A screen of sheets that contain sulfur by electron affinity

Out of 8 sheets that contain sulfur, which one has an electron affinity of 3.794 eV (within 0.080 eV)? To find out, we calculated the electron affinity for the candidates one after the other, using r2SCAN in GPAW 26.7.0. All crystal structures come from an earlier relaxation with PBEsol. We start from the band gaps of the candidates, which were calculated before:

```
candidate,band gap (eV)
Zr2SeS3,1.05
NbReMo2S8,1.69
Zr2Hf2Se3S5,0.92
Ga3Se2S,2.72
Cr3CoS4Br4,0.19
ZrHf2S6,1.47
Hf2PtSnS8,1.25
Hf2TiSnS8,0.84
```

Earlier results for sheets that contain sulfur show that those with a larger band gap mostly have a smaller electron affinity. We used this to guide which candidate to try. For Cr3CoS4Br4, our first candidate, we get an electron affinity of 6.072 eV. This is too high, so next we tried a crystal with a larger band gap: NbReMo2S8, whose band gap is 1.69 eV. It gives 4.378 eV. The value is above the target, so we picked Ga3Se2S, which has a larger band gap (2.72 eV). Its result is 3.532 eV. We made three runs in total and did not find the crystal we were after. From what we have seen so far, and following the rule that guided the search, its band gap should be somewhere between 1.69 eV and 2.72 eV. Unfortunately, no candidate we have not tried yet lies between those two values. The best we managed was 3.532 eV, for Ga3Se2S.